Screening of crystals of four elements for a target minimum direct gap

Calculations with PBE in GPAW are made, candidate by candidate, to find which of 14 crystals of four elements reaches a minimum direct gap of 1.775 eV within 0.200 eV.

For every candidate, the mean atomic mass is available in advance, as listed here.

```
candidate,mean atomic mass (u)
MgZn2Ge3O6 (P3m1),39
ZrCdB2O6 (R-3),32
Cs2NaYF6 (Fm-3m),49
ZrHf2TiO8 (Cm),52
Ge2Sn4Te5Se (P3m1),111
K2Au2GeSe4 (Fddd),96
La2SbClF2 (P4mm),79
Sr2TiSnO6 (Amm2),44
Sc2AlInN4 (P-4m2),36
MgZn2CdSe4 (P3m1),73
SrAgSeBr (P4/nmm),89
KScTi2O6 (I-42m),28
HfTi2Pb3O9 (P4/mmm),69
Ge8Te3Se3S2 (Pmm2),79
```

For crystals of four elements, earlier results indicate that the minimum direct gap is mostly smaller where the mean atomic mass is higher. Candidates are chosen accordingly.

A value of 2.180 eV is calculated for the first candidate, ZrHf2TiO8.

As the last value lies above the target, HfTi2Pb3O9, with a higher mean atomic mass of 69 u, follows. It yields 1.651 eV.

This is the crystal that was looked for. The search is concluded after two runs.